Goal: a lattice parameter c of 10.684 Å (tolerance 0.020 Å) for Ga3InSb3P (R3m), by adjusting the share of Sb replaced by Bi. Method: PBE in VASP. The available settings are limited to 0, 33.3, 66.7 and 100 %, and I have no runs at any other value.

At 33.3 %, the first result was 10.783 Å.

With the value too high and only one run done, I chose 100 % as a probe. It gave 10.997 Å.

The linear estimate from the two latest runs is 2 %. Taking the nearest setting, 0 %, I obtained 10.684 Å.

The result lies within the tolerance of the target, so no further runs are needed.